### Finding the biaxial strain in the (010) plane that gives Sn4TeSe3 (Cmmm) the desired strain normal to the plane

Calculations with PBEsol in VASP were used to determine at which biaxial strain in the (010) plane the strain normal to the plane of Sn4TeSe3 (Cmmm) comes to -0.308 %, within 0.030 %. Runs are available at -2.4, -1.2, +1.2 and +2.4 % and at no other settings, which means the setting in question can only be one of these.

The initial run is made at -2.4 % and gives 0.314 %. It is known that a crystal that is stretched in a plane usually gets thinner across it. With the current value too high, this pointed the search toward -1.2 %, and the run there gave 0.159 %. A linear estimate from the last two results places the target near +2.4 %. The closest setting available is +2.4 %, where the value is -0.326 %. This lies within the tolerance, so the search ends here after three runs.

Each run mentioned above appears in the table that follows, listed in the sequence in which it was made.

```
strain (%)  normal strain (%)
-2.4                    0.314
-1.2                    0.159
2.4                    -0.326
```